At which pressure does the band gap of Hf2TiMoO8 (Pmm2) reach 0.311 eV, within 0.008 eV? This was determined with PBEsol calculations in GPAW 26.7.0. For every crystal, the structure entering these calculations had first been relaxed with r2SCAN. At 0, 4, 8 and 16 GPa, and at no other setting, runs could be performed.

The first run, at 0 GPa, gives 0.373 eV. Here the opening run sat at a limit of the range and came out too high. The search therefore turns to the remaining side, where 8 GPa gives 0.289 eV. Somewhere between 0 GPa and 8 GPa the target must be reached, and a run at 4 GPa gives 0.327 eV. No available setting meets the target. Between the neighbouring settings 4 GPa and 8 GPa the results bracket 0.311 eV, but both lie outside the tolerance. Linear interpolation gives about 5.7 GPa for the target, and the closest result is that of 4 GPa, at 0.327 eV.